The question addressed is which biaxial strain in the (100) plane brings the effective hole mass of HfSiCO6 (P1) to 2.51 mₑ, within 0.01 mₑ. Answers are obtained from PBE calculations carried out in VASP. All structures were first relaxed using PBEsol, and the present calculations were performed on these relaxed structures. Within this study, a crystal can be evaluated at 0, +1, +2 and +3 % only.

A first calculation is made at 0 % and returns 2.80 mₑ. The first run used the extreme setting, and the value it gave is too high. Only settings on one side of the range remain, so +2 % is tried next. It gives 2.57 mₑ. The previous step went the right way without going far enough. A run at +3 %, beyond it, yields 2.51 mₑ. This agrees with the target of 2.51 mₑ within the tolerance, and the search ends after three runs.